## Search over share of Mg replaced by Li for a target lattice parameter a of Mg4ZnO5 (C2/m)

The question addressed is at which share of Mg replaced by Li the lattice parameter a of Mg4ZnO5 (C2/m) reaches 9.882 Å, within 0.001 Å. This is answered by PBEsol calculations in VASP 6.6.1. Only the settings 0, 8.33, 12.5 and 25 % are available for the runs.

A first run was made at 8.33 %, giving 9.885 Å.

The result is too high. Since one run does not show which way to go, a second run was made at 25 %, giving 9.866 Å.

Drawing a straight line through the last two results gives about 11.0 % for the target. At 12.5 %, the nearest setting available, 9.882 Å was found.

The result lies within the tolerance of the target, and no further runs are made. In total, three runs were required.